This search looks among 10 crystals that contain oxygen for a band gap of 4.397 eV, within 0.200 eV, calculating one candidate at a time with PBEsol in VASP 6.6.1. The table below lists the formation energy of each candidate, taken from earlier calculations.

| candidate | structure | formation energy (eV/atom) |
|---|---|---|
| VBiO3 | R3m | -1.77 |
| CdCoSn2O6 | R3 | -1.37 |
| SiGe2SnO8 | P-1 | -1.98 |
| LaAlO3 | P2_1/m | -3.34 |
| LaYAl2O6 | Pmma | -3.43 |
| Li4Ti2SiGeO10 | P-4m2 | -2.62 |
| Y2ZrPbO6 | I-42m | -2.80 |
| HfSi2Ge3Sn2O16 | Pmm2 | -2.17 |
| NbAlSn2O6 | Amm2 | -2.22 |
| SmAgO2 | P6_3/mmc | -2.07 |

The choice is guided by earlier results for crystals that contain oxygen: those with a higher formation energy mostly have a smaller band gap.

1. First, CdCoSn2O6 is calculated, giving 0.000 eV.
2. Too low. Next comes LaAlO3, whose formation energy is lower at -3.34 eV/atom, and it gives 4.339 eV.

This matches the target of 4.397 eV within the tolerance, and after two runs the crystal sought has been found.